# Candidates from crystals of space group P6_3mc with a prescribed mean nearest-neighbour distance

Which of 12 crystals of space group P6_3mc has a mean nearest-neighbour distance of 2.287 Å within 0.020 Å? To answer this, candidates were calculated one after another using HSE06 as implemented in the unnamed code.

For all candidates, the mean atomic mass is available beforehand, as listed below.

| candidate | mean atomic mass (u) |
|---|---|
| YGaCO | 47 |
| HfNiGe | 103 |
| YInCO | 58 |
| ZnTe | 96 |
| TiTaAlC | 67 |
| TaNiGe | 104 |
| TaAlMoC | 79 |
| SiC | 20 |
| Zn4S3O | 47 |
| YAlCO | 36 |
| SiSn | 73 |
| ZrNiGe | 74 |

Earlier results for crystals of space group P6_3mc show that those with a higher mean atomic mass mostly have a larger mean nearest-neighbour distance, and this trend was used to guide the choice of candidates.

For YInCO, taken first, the result is 2.217 Å. Since the result is too low, a candidate with a higher mean atomic mass was selected, namely TiTaAlC (67 u), which gives 2.303 Å. The search is thus completed with TiTaAlC, whose value of 2.303 Å meets the target, after two runs.